Screen of crystals of space group Cm that contain oxygen by density of states near the Fermi level

Among 11 crystals of space group Cm that contain oxygen, one with a density of states near the Fermi level within 0.01 states/eV per atom of 0.43 states/eV per atom is sought. Calculations with rev-vdW-DF2 in VASP 6.6.1 are run for one candidate at a time. Already available for all candidates is the mean atomic mass, given in this table.

```
candidate,mean atomic mass (u)
Cu3GeO4,40.91
CuSnO2,53.56
Cd3GeO4,59.23
SiTe3O,85.38
Mg2CuGeO4,31.10
Mn3GeO4,37.68
Te3CO,82.16
Cu2GeSnO4,47.80
Ni3GeO4,39.09
CdNiGe2O4,47.54
CdPtGe2O4,64.59
```

Within crystals of space group Cm that contain oxygen, earlier results point to a lower density of states near the Fermi level for those with a higher mean atomic mass, in most cases. This serves as a guide in the search. A first calculation for Cu3GeO4 yields a density of states near the Fermi level of 0.53 states/eV per atom. Since the value is above the target, a candidate with a higher mean atomic mass is chosen: Cd3GeO4, at 59.23 u. Its result is 0.19 states/eV per atom. Drawing a straight line through the last two points, the target lies near a mean atomic mass of 46.30 u. The closest candidate left is CdNiGe2O4, at 47.54 u, with a result of 0.29 states/eV per atom. Outcome of the search: no match. From the guiding rule and the results so far, the mean atomic mass sought is between 40.91 u and 47.54 u. Among the candidates that remain untried, none has a value in this range. Of all the computed crystals, Cu3GeO4 came closest, at 0.53 states/eV per atom.